For Ti2Nb2Co5Ni (P4/mmm), we look for the strain along [110] under uniaxial stress at which the transverse strain comes to -0.44 % within 0.05 %. All runs use PBE and are done in VASP 6.6.1. Runs can be done at -1.5, -0.75, +0.75 and +1.5 %, but not at any setting in between or beyond.

The search begins at -0.75 %, with a result of 0.25 %.

The current result is too high. Given that a crystal that is stretched in one direction usually shrinks across it, the setting +1.5 % is the sensible next step, and it yields -0.47 %. This lies within the tolerance, and we stop here after two runs.